At what biaxial strain in its plane does the ionisation energy of As2SeS2 (single layer) come to 6.41 eV, to within 0.01 eV? I looked for it with HSE06, run in VASP 6.6.1. Before these calculations, the structures were relaxed with PBE. The settings available to me are -2, -1, 0, +1 and +2 %, and nothing in between.

I started at 0 %. That gives 6.35 eV. The result falls short of the target. One run can't tell me which way to move, so I tried +2 % as well. It came out at 6.45 eV.

The linear estimate from the last two runs is about +1.2 %. I used +1 %, the closest setting, and got 6.40 eV. This is close enough to 6.41 eV. The search ends after three runs.